The aim of this part of the work was to locate the biaxial strain in the (010) plane for which the band gap of Zn3HgS4 (Pm) equals 2.05 eV within a tolerance of 0.02 eV. The calculations were carried out with HSE06@PBE in GPAW. The crystal structures used in these calculations had been relaxed beforehand with r2SCAN. Since runs are possible only at 0, +1, +2 and +3 %, the answer is restricted to these values.

The first calculation, at +2 %, gives 1.95 eV. The result lies below the target. Because one run alone does not indicate the direction of change, we carried out a second calculation at +3 %, which yields 1.83 eV. From a linear estimate through the previous two runs, the target should lie at about +1.2 %. The closest setting that can be used is +1 %, and it gives 2.06 eV. This is close enough to the target of 2.05 eV to fall within the tolerance, which ended the search.

All calculations referred to in the preceding paragraphs are gathered in the table below, listed chronologically.

```
strain (%),band gap (eV)
2,1.95
3,1.83
1,2.06
```